**Finding the pressure that gives SiO2 (rutile) a target volume per atom**

The goal is a volume per atom of 7.761 Å³, within 0.010 Å³, for SiO2 (rutile), and the setting we vary is the pressure. All runs use PBEsol in VASP. The settings open to us are 0, 2, 4 and 8 GPa, and no runs are possible in between.

Starting from 0 GPa, the result is 7.867 Å³.

Our current value is too high. Physics points the way here: pressure lowers the volume per atom. Following that, we moved to 2 GPa and obtained 7.813 Å³.

The linear estimate from the last two runs is about 3.9 GPa. The closest setting we can use is 4 GPa, which yields 7.762 Å³.

That is close enough to the target of 7.761 Å³, and no further runs are needed.